This example searches among 12 crystals that contain zinc. The goal is an elastic constant C13 of 106.0 GPa, within 4.0 GPa. Each run calculates one candidate with PBEsol in VASP.

Each candidate's volume per atom is known from earlier calculations and is shown in the table.

| candidate | volume per atom (Å³) |
|---|---|
| K4ZnAs2 (R-3m) | 35.64 |
| KZnSb (P6_3/mmc) | 30.53 |
| Zn2GaIn3O8 (R-3m) | 12.16 |
| MgZn2S3 (P-3m1) | 16.35 |
| Zn3HgSeS3 (R3m) | 21.44 |
| Zn4CdTe2Se3 (R3m) | 25.66 |
| K4ZnAsP (R3m) | 34.46 |
| ZnSnAsP (P3m1) | 23.62 |
| Zn3HgSeS3 (P3m1) | 21.49 |
| CaZn2Sb2 (P-3m1) | 24.85 |
| Zn2AlPN4 (I-4) | 10.35 |
| Zn2PI (R3m) | 25.11 |

To choose, we look at earlier results for crystals that contain zinc. There, a lower elastic constant C13 mostly goes with a larger volume per atom. The first candidate is Zn4CdTe2Se3. Its elastic constant C13 comes out as 34.7 GPa. Too low. We move to a smaller volume per atom and choose Zn2GaIn3O8 (12.16 Å³). This gives 103.5 GPa. The search ends here, since this crystal is the one we looked for.